Problem: at which biaxial strain in the (001) plane does the volume per atom of In4Te2SeS (I-4m2) reach 27.70 Å³, within 0.10 Å³? We answer this with PBEsol calculations in SIESTA 5.4.2. Calculations are available only at the following settings: 0, +1.5, +3 and +4.5 %.

We begin at +3 % and obtain 28.02 Å³. Recall that stretching a crystal usually gives it more volume. The value so far being too high, the next run takes +1.5 %, and the result is 27.46 Å³. No setting meets the target of 27.70 Å³. Its value falls between the results for +1.5 % and +3 %, which are neighbours, but both miss it. Of the two, +1.5 % comes closest at 27.46 Å³, and linear interpolation places the target at about +2.1 %.